Which of 13 crystals that contain lead reaches a formation energy of -1.557 eV/atom, within 0.090 eV/atom? PBE calculations in Quantum ESPRESSO 7.5 test one candidate at a time.

Earlier calculations already provide the volumes per atom of the candidates, shown here:

| candidate | volume per atom (Å³) |
|---|---|
| Pb2SeS (Pmm2) | 28.741 |
| ScTaPb2S6 (Pmna) | 23.186 |
| SiPb (CsCl type) | 24.019 |
| CsTlPb2F6 (R3) | 22.552 |
| ZrHfTi2Pb4O12 (Imm2) | 14.177 |
| ScTaPb2O6 (Pmm2) | 14.133 |
| CdRh2GePb2 (Fmm2) | 20.744 |
| CsPbBr3 (Pnma) | 40.258 |
| Ba2Hf4SnPbO12 (Pmm2) | 14.788 |
| Pb3Se2S (P-3m1) | 28.979 |
| SrMnPb2 (I4/mmm) | 30.357 |
| Li4PbSe2I2 (P4/mmm) | 28.304 |
| LaNbPb2O6 (C2/m) | 15.917 |

The choice is guided by earlier results for crystals that contain lead: a larger volume per atom has mostly come with a higher formation energy.

The search starts with CdRh2GePb2, which gives -0.072 eV/atom. This is too high. The next candidate should have a smaller volume per atom. ScTaPb2O6, at 14.133 Å³, gives -2.347 eV/atom. A straight line through the two latest results reaches the target at a volume per atom of about 16.429 Å³. Next is LaNbPb2O6, the closest left at 15.917 Å³, giving -2.241 eV/atom. Outcome: none. By the search rule and the results so far, the volume per atom should lie between 15.917 Å³ and 20.744 Å³. No remaining candidate has a volume per atom in that interval. The nearest value came from LaNbPb2O6 (-2.241 eV/atom).